**Pressure as a control on the change in volume per atom of Ti2Cd2P3Cl3 (C2/m)**

We ask at which pressure the change in volume per atom of Ti2Cd2P3Cl3 (C2/m) reaches −6.42 %, within 0.40 %, and answer this with PBE+D3(BJ) calculations in the unnamed plane-wave code. Calculations are available only at the following settings: 1.5, 3, 4.5 and 6 GPa.

A first calculation at 6 GPa gives a value of −10.99 %. With the extreme setting already giving too low a value, the search can only proceed in one direction. The next run therefore uses 4.5 GPa, and the value it gives is −8.95 %. A linear estimate from the last two results places the target near 2.6 GPa. We therefore run at 3 GPa, the closest available setting, and obtain −6.59 %. With the result now inside the tolerance, the search ends. It required three runs in all.